A crystal with the wanted formation energy among crystals that contain indium

Using PBE in VASP, we calculate the formation energy of 10 crystals that contain indium one by one until one reaches -2.16 eV/atom within 0.08 eV/atom. Earlier calculations have already provided the mean nearest-neighbour distance of every candidate:

| candidate | structure | mean nearest-neighbour distance (Å) |
|---|---|---|
| InTlAsI | Fmmm | 2.9886 |
| GaIn3Sb3P | Pmm2 | 2.7169 |
| TaInO4 | Cmmm | 2.0227 |
| RbKIn2B2P4H2O18 | P1 | 1.5774 |
| AlInO3 | I4/mcm | 1.9567 |
| Al2In2S3O3 | R3 | 2.1720 |
| AlGaIn3P5 | Cm | 2.4389 |
| InAuO | Cmme | 2.1566 |
| InSbSe3 | Immm | 2.8377 |
| Ga4In2AsN5 | Cm | 2.0514 |

The choice is guided by earlier results for crystals that contain indium: there, a larger mean nearest-neighbour distance mostly means a higher formation energy.

We start with AlGaIn3P5. Its formation energy comes out as -0.33 eV/atom. Above target. The next candidate, AlInO3, has a smaller mean nearest-neighbour distance of 1.9567 Å and gives -2.10 eV/atom. This is the crystal that was looked for, and the search ends.